I wanted to find, among 8 crystals of space group P2/m, one with a formation energy of -0.722 eV/atom give or take 0.030 eV/atom. Each candidate was calculated in turn with LDA in SIESTA. Here is the mean nearest-neighbour distance for each candidate, taken from earlier calculations:

| candidate | mean nearest-neighbour distance (Å) |
|---|---|
| In2NiAg | 2.6349 |
| In2NiAu | 2.6388 |
| MnGaSe2Cl | 2.5077 |
| NbSnSe2S2 | 2.5217 |
| PdPtS4 | 2.3721 |
| HfPtSe4 | 2.5641 |
| In2NiCu | 2.5769 |
| Co2Ag3Ru | 2.5673 |

Among crystals of space group P2/m, a larger mean nearest-neighbour distance has mostly gone with a higher formation energy in earlier results. I relied on that when picking candidates.

First I calculated In2NiAu and got -0.156 eV/atom. This is too high, so a crystal with a smaller mean nearest-neighbour distance is next: NbSnSe2S2, with 2.5217 Å. It gives -0.710 eV/atom. So this is the crystal I was looking for.